## Screening crystals of two elements for a given elastic constant C12

Which of 16 crystals of two elements has an elastic constant C12 of 135.0 GPa, within 6.0 GPa? To answer this, candidates are calculated one after another using RPBE in SIESTA 5.4.2.

The mean nearest-neighbour distance of each candidate is known from earlier calculations and is listed below.

\begin{tabular}{lr}
\hline
candidate & mean nearest-neighbour distance (Å) \\
\hline
MgSe (zinc blende) & 2.6372 \\
Sr3In (Fm-3m) & 3.7908 \\
In2O3 (R-3c) & 2.1906 \\
SiO2 (rutile) & 1.7836 \\
Al2O3 (R-3c) & 1.8809 \\
TaGe (zinc blende) & 2.5540 \\
HfAs (rock salt) & 2.7456 \\
ZrC (zinc blende) & 2.2160 \\
WC (zinc blende) & 2.0445 \\
CdTe (wurtzite) & 2.8931 \\
InAs (Pa-3) & 2.6873 \\
GaAs (Pa-3) & 2.4897 \\
MgTe (wurtzite) & 2.8545 \\
RhW (P4/mmm) & 2.7682 \\
MgPb3 (P-6m2) & 3.3760 \\
MgTe (zinc blende) & 2.8563 \\
\hline
\end{tabular}

For crystals of two elements, previous results indicate that the elastic constant C12 is mostly lower where the mean nearest-neighbour distance is larger, and the search makes use of this.

First to be calculated is RhW, with an elastic constant C12 of 94.7 GPa. With the value below the target, a candidate with a smaller mean nearest-neighbour distance is needed, and GaAs (2.4897 Å) gives 27.8 GPa. The result for GaAs moved away from the target, against the rule of thumb, so the mean nearest-neighbour distance is evidently not the only factor. The search continues. With the value below the target, a candidate with a smaller mean nearest-neighbour distance is needed, and SiO2 (1.7836 Å) gives 168.1 GPa. Linear estimate from the last two results: mean nearest-neighbour distance about 1.9502 Å. Closest remaining candidate: Al2O3, at 1.8809 Å. Result: 136.7 GPa. This is the crystal that was sought, and the search ends here.